Using GPAW 26.7.0 with PBEsol, a series of runs is made to locate the strain along [0001] under uniaxial stress at which the volume per atom of B2SbAs (R3m) matches 15.456 Å³ to within 0.020 Å³. Calculations can be run only at the following settings: -2, -1, 0, +1 and +2 %.

The first run, at 0 %, gives 15.671 Å³. The value so far is too high. Since stretching a crystal usually gives it more volume, the next setting lies on the side this indicates, and −2 % gives 15.445 Å³. With this the target of 15.456 Å³ is met to within tolerance, and no further runs are needed. Interpolation between the results puts the setting for exactly 15.456 Å³ at approximately −1.90 %.